### The lattice parameter a of CoNi2B3 (C2/m) as a function of pressure

This section reports on a search for the pressure at which CoNi2B3 (C2/m) attains a lattice parameter a of 7.148 Å, with a tolerance of 0.002 Å. All runs use LDA in CP2K 2026.2. Calculations can be carried out only at the following settings: 0, 1.5, 3 and 6 GPa.

The initial run was made at 6 GPa and produced 7.131 Å. Because pressure usually shortens the lattice parameters, a value that is too low indicates which side of the range to pursue. The run at 3 GPa was chosen on that basis and yields 7.147 Å. This value agrees with the target of 7.148 Å within the tolerance, and the search ends here.